To find which of 16 crystals of space group Imm2 has a bulk modulus within 1.00 GPa of 50.95 GPa, I calculated the candidates in turn with Stillinger-Weber, using LAMMPS. The table below lists the volume per atom of each candidate, which I took from earlier calculations.

| candidate | volume per atom (Å³) |
|---|---|
| Hg5Te4S | 31.72 |
| ZnHg2SeS2 | 24.34 |
| CdHg2Te2Se | 31.73 |
| ZnCd2TeS2 | 25.91 |
| Cd4HgS5 | 24.89 |
| Hg7SeS6 | 25.54 |
| Cd2Hg3Te3Se2 | 31.35 |
| CdHg4S5 | 25.07 |
| ZnHg4Te5 | 32.55 |
| Cd3TeSeS | 28.64 |
| ZnCd2Te2Se | 29.93 |
| Cd2HgTe2Se | 31.83 |
| Zn2CdHg2S5 | 22.86 |
| ZnHg4Se3S2 | 25.75 |
| ZnCd2Hg2Te5 | 32.66 |
| Cd4HgTe5 | 33.92 |

For crystals of space group Imm2, previous results suggest that a larger volume per atom tends to mean a lower bulk modulus, and I picked candidates accordingly. I started with CdHg2Te2Se, whose bulk modulus came out at 45.42 GPa. Too low. Next I took ZnCd2Te2Se, whose volume per atom is smaller (29.93 Å³), and got 50.59 GPa. So this one fits, and I did not need to look further.